### Finding the strain along [100] under uniaxial stress that gives ZnHgS2 (P-4m2) a prescribed volume per atom

At what strain along [100] under uniaxial stress does the volume per atom of ZnHgS2 (P-4m2) come to 22.20 Å³? A result within 0.01 Å³ is accepted, and each run is made with PBEsol in Quantum ESPRESSO. It is assumed that runs are possible at -0.75, 0, +0.75 and +1.5 % and at no other settings.

A starting value of 22.14 Å³ is obtained at +0.75 %. It is known that stretching a crystal usually gives it more volume. With the current value too low, the setting is therefore moved to +1.5 %, and 22.20 Å³ is obtained. Since this lies within the tolerance, no further run is needed.